**Which of the crystals that contain oxygen has the required mean nearest-neighbour distance**

Using LAMMPS at the rigid-ion Morse level, we looked for a crystal among 13 crystals that contain oxygen whose mean nearest-neighbour distance is 2.024 Å, within 0.020 Å, one calculation at a time. The candidates with their known mean atomic mass:

| candidate | structure | mean atomic mass (u) |
|---|---|---|
| Ba6SiSnO10 | I-42m | 63 |
| Zr3GeO8 | I-42m | 40 |
| Zn2NiO3 | Imm2 | 40 |
| Mg3Zr2O7 | I4/mmm | 31 |
| CaZn2O3 | C2 | 36 |
| SrO | zinc blende | 52 |
| CaSc2TiO6 | Imm2 | 27 |
| ZrTiZn2O6 | R3 | 37 |
| ZrSn3O8 | I-42m | 48 |
| Ba6SiGeO10 | I-42m | 60 |
| Si2GeSnO8 | P1 | 31 |
| ZrTiO4 | I4_1/a | 34 |
| BaSrO2 | P-6m2 | 64 |

The choice is guided by earlier results for crystals that contain oxygen: in these, a higher mean atomic mass usually comes with a larger mean nearest-neighbour distance.

We began with Zr3GeO8, which gives 1.950 Å. Below the target, hence a higher mean atomic mass: ZrSn3O8, with 48 u, gives 2.010 Å. So this is the one, and the search is complete after two runs.